**Screening films that contain oxygen for a given electron affinity**

Which of 8 films that contain oxygen has an electron affinity of 1.37 eV, within 0.20 eV? The electron affinity is calculated with PBE in Quantum ESPRESSO 7.5, one candidate at a time. These values rest on structures relaxed earlier with PBEsol. For each candidate, the band gap is already available from earlier work. The table lists them.

| candidate | crystal structure | film | band gap (eV) |
|---|---|---|---|
| PbCO3(010) | Pnma | 10.3 Å | 3.496 |
| Ti2SO3(101) | – | 10 Å, S at the surface | 1.568 |
| Ta2ZnO6(001) | C2 | 5.8 Å | 3.813 |
| Al8In2O15(0001) | – | 11 Å, In at the surface | 2.064 |
| La2O3(0001) | P-3m1 | 18.1 Å | 4.009 |
| LaYO3(11-20) | P3m1 | 5.7 Å | 2.439 |
| LiAlO2(001) | P4_12_12 | 11.0 Å | 3.903 |
| GeSnO4(010) | Cmmm | 6.6 Å | 1.382 |

Earlier results for films that contain oxygen show that those with a larger band gap mostly have a smaller electron affinity. This guides the choice of the next candidate.

The first candidate is GeSnO4(010), with an electron affinity of 6.29 eV.

Since the value lies above the target, we take La2O3(0001), whose band gap is larger at 4.009 eV. Its result is 1.43 eV.

So this crystal meets the target 1.37 eV, and no further candidates need to be checked.